**Finding the pressure that gives MgO (rock salt) a target minimum direct gap**

Target: a minimum direct gap of 6.8 eV ± 0.1 eV for MgO (rock salt). The setting varied is pressure, and each run is an HSE06 calculation in VASP. The crystal structures had been relaxed beforehand with PBEsol, not with the method used for these calculations. The available settings are limited to 0, 5, 10 and 20 GPa.

At 0 GPa, the starting point, the result is 6.5 eV. An undershoot at the very first run, which used the outermost setting, leaves a single direction open. Moving one step in that direction, to 10 GPa, gives 7.1 eV.

A straight line through the last two runs reaches the target at about 5.0 GPa. The nearest available setting is 5 GPa, which gives 6.8 eV. That lies close enough to 6.8 eV, and the search stops after three runs.